Our question concerns Ga3InO6 (R3): what share of Ga replaced by Al brings its band gap to 4.6 eV, give or take 0.1 eV? To find out, we run HSE06 calculations in VASP 6.6.1. The structures entering these calculations come from an earlier relaxation with PBE. The set of possible settings is fixed: runs can be made at 0, 33.3, 66.7 and 100 %, but not at any other value.

At 0 %, where we start, the calculation gives 3.6 eV.

Run one took an extreme setting and fell short. Settings on one side are all that is left. Trying 33.3 % gives 4.1 eV.

If we draw a straight line through the two most recent results, it meets the target near 67 %. We therefore run at 66.7 %, the closest setting we can use, and get 4.6 eV.

That is close enough to the target of 4.6 eV, and the search stops after three runs.